This section describes a search for the pressure at which the calculated lattice parameter a of InNi2 (P6_3/mmc) equals 4.1906 Å within 0.0030 Å. All runs used PET-OMAD-S as implemented in UPET. Runs are available at 0, 2, 4, 6 and 8 GPa and at no other settings.

We began at 0 GPa, which yields 4.2536 Å.
The current value is too high. As pressure usually shortens the lattice parameters, the appropriate next setting is 2 GPa, and this yields 4.2363 Å.
From the last two runs, a linear estimate puts the target at approximately 7.3 GPa. At 8 GPa, the closest available setting, the value is 4.1902 Å.
As this falls within the tolerance, the search stops, having taken three runs in total.

All runs described above are summarised below, in the order in which they were performed.

```
pressure (GPa)   a (Å)
0               4.2536
2               4.2363
8               4.1902
```